Which of 14 crystals that contain fluorine has a density of 7.830 g/cm³, within 0.200 g/cm³? The density is calculated with PBE+D3(BJ) in VASP 6.6.1, one candidate at a time. Each candidate is listed with its mean atomic mass, which is known beforehand.

```
candidate	mean atomic mass (u)
KF (rock salt)	29.05
Li2SnF3 (P3m1)	31.60
TaF3 (ReO3 type)	59.49
ScF3 (ReO3 type)	25.49
Rb2HgHF2 (P4/mmm)	68.42
BiF3 (Fm-3m)	66.49
BaMgAsF (P4/nmm)	63.89
TlF (rock salt)	111.69
Na2F (P-1)	21.66
C4F (Pm-3m)	13.41
LiF (rock salt)	12.97
PF2 (cubic Laves)	22.99
CaF2 (fluorite)	26.02
NaF (rock salt)	20.99
```

For crystals that contain fluorine, a higher density has mostly been found together with a higher mean atomic mass in earlier results, and candidates are chosen on this basis. Starting with Rb2HgHF2, the result is 4.363 g/cm³. As the value lies below the target, TlF is selected, having a higher mean atomic mass of 111.69 u. It gives 7.919 g/cm³. This crystal is accordingly taken as the one that was looked for, and no further crystals are examined.